## Finding the biaxial strain in the (001) plane that gives Ga2In6Te3Se5 (Pm) a chosen strain normal to the plane

For Ga2In6Te3Se5 (Pm), a strain normal to the plane of 1.572 % is targeted, with a tolerance of 0.200 %. The biaxial strain in the (001) plane is varied, and each setting is calculated with PBE+D3(BJ) in VASP 6.6.1. The available runs cover the settings -2, -1, +1 and +2 %. No other setting can be run.

The initial setting is +2 %. It gives −1.728 %. The value obtained so far was too low. It is known that a crystal that is stretched in a plane usually gets thinner across it. The next run therefore used +1 %, on the side this points to. It gave −0.914 %. A linear estimate from the last two results points to about −2.1 %. The run at −2 %, the closest available setting, gives 1.482 %. The target was 1.572 %, and this result lies within the tolerance. The search therefore ends.